**Which of the crystals of four elements has the minimum direct gap we want**

The question is which of 12 crystals of four elements has a minimum direct gap of 1.143 eV, within 0.080 eV. I calculated the minimum direct gap for one candidate at a time, with PBE in CP2K 2026.2.

From earlier calculations we have the formation energy for each candidate:

| candidate | structure | formation energy (eV/atom) |
|---|---|---|
| Zr2TiPb3O9 | Amm2 | -2.3788 |
| Ca2TiSnO6 | Amm2 | -2.5222 |
| ZrSn2Pb3O9 | Amm2 | -1.6706 |
| TiSi2SnO8 | I-4m2 | -2.3219 |
| Al2In2Sb3P | Pmm2 | -0.1926 |
| Al5GaP5N | Cm | -0.6119 |
| TaNbTl6O8 | Amm2 | -1.5634 |
| BaSr2Hf3O9 | P4/mmm | -3.4296 |
| NaTi2BiO6 | I-42m | -2.3307 |
| ZrAg2WO6 | R-3 | -1.8910 |
| Zn6Al3GaO12 | Cm | -1.9123 |
| KScTi2O6 | I-42m | -2.8532 |

Earlier results for crystals of four elements show that those with a higher formation energy mostly have a smaller minimum direct gap. I used that to choose among the candidates. The search began with Zn6Al3GaO12. That gives 1.466 eV. That is too high. So the next candidate has a higher formation energy: TaNbTl6O8, at -1.5634 eV/atom. It gives 1.114 eV. That matches the target of 1.143 eV. The search ends with this crystal, after two runs.